We determine the strain along [001] under uniaxial stress at which TiV2W3N6 (Imm2) attains a transverse strain of 0.7 % to within 0.1 %, using r2SCAN in VASP. Only the settings -3, -1.5, +1.5 and +3 % are admissible for the calculations.

A first calculation at +3 % returns -0.5 %. The value obtained so far is too low. It is known that a crystal that is stretched in one direction usually shrinks across it, so the search moves to +1.5 % and obtains -0.3 %. The change was in the right direction but too small. Moving further, to -1.5 %, yields 0.3 %. Linear estimation from the two latest runs gives about -3.5 %. The nearest available setting is -3 %, which returns 0.6 %. This lies within the tolerance, and the search ends after four runs.